This section finds the strain along [0001] under uniaxial stress giving Sr2N (R-3m) a Fermi velocity of 4.62 ×10⁵ m/s, within 0.01 ×10⁵ m/s, using PBEsol calculations in VASP. The data set contains runs at -0.5, 0, +0.5 and +1 % and at no other settings.

The search starts at 0 %, which gives 4.58 ×10⁵ m/s. Since the result falls short of the target and one run cannot show the trend, +0.5 % is tried next. Result: 4.62 ×10⁵ m/s. That lies within the tolerance, so no further runs are made.